The aim was to find the biaxial strain in the (0001) plane at which the strain normal to the plane of In4Sb3P (P3m1) reached −0.4 % within 0.1 %. This was determined from PBEsol calculations in VASP. The grid of settings comprised -1.6, -0.8, +0.8 and +1.6 % only.

The first run, at −0.8 %, gave 0.5 %.

The run so far had given a value that was too high. The next setting, +0.8 %, was taken on the side indicated because a crystal that is stretched in a plane usually gets thinner across it. It yielded −0.4 %. This was within the tolerance, and the search ended.